The task is to find the thickness of a film with (10-10) faces at which the density of states near the Fermi level of Ti2O (CdI2 type) reaches 1.07 states/eV per atom, within 0.03 states/eV per atom. This is answered by calculations with PBE in the unnamed code. Runs are possible at 7.7, 10.3, 12.9 and 15.5 Å, and at no intermediate or other setting.

The search begins at 10.3 Å, where the result is 1.24 states/eV per atom. The result lies above the target, and one run alone does not indicate the direction of change. A second run at 7.7 Å gives 1.47 states/eV per atom. The result moved away from the target. The next run is therefore made at 12.9 Å, on the other side, and gives 1.05 states/eV per atom. The result agrees with the target of 1.07 states/eV per atom within the tolerance, so the search is complete after three runs.

All of the runs discussed above appear in the following table, in chronological order.

```
thickness (Å)  DOS within 0.2 eV of the Fermi level (states/eV per atom)
10.3                                                                1.24
7.7                                                                 1.47
12.9                                                                1.05
```